## Which of the crystals of space group R-3m has the wanted maximum zone-centre phonon frequency without LO shift

Which of these 13 crystals of space group R-3m reaches a maximum zone-centre phonon frequency without LO shift of 737.66 cm⁻¹, to within 20.00 cm⁻¹? Candidates were calculated one by one, PET-OMat-S in UPET 0.3.1. The table lists the bulk modulus for each candidate, from previous calculations.

```
candidate   bulk modulus (GPa)
CoCu4                    151.5
Sn5TeSe2S2                48.3
Co3Pd2                   173.0
Sc4C3                    117.6
NiIr3Si8                 167.8
AlCuO2                   165.7
ZrTa6C7                  295.2
LaMg2Pt9                 160.9
Hf2V4C5                  232.5
Sc6InN7                  191.3
Cu3Pt2                   180.7
Cs4PBr                     7.4
LuMnIn2Ni4               112.8
```

Among crystals of space group R-3m, a higher bulk modulus has mostly gone with a higher maximum zone-centre phonon frequency without LO shift in earlier results, so the search uses that. I started with Cs4PBr. Result: 172.93 cm⁻¹. Since the value is too low, a higher bulk modulus is needed. Sc6InN7, with 191.3 GPa, gives 629.60 cm⁻¹. Fitting a line through the last two results gives a bulk modulus of roughly 234.8 GPa. Of the remaining crystals, Hf2V4C5 comes closest with 232.5 GPa, and gives 735.18 cm⁻¹. That is close enough to 737.66 cm⁻¹ to be within the tolerance, so this crystal is the one sought.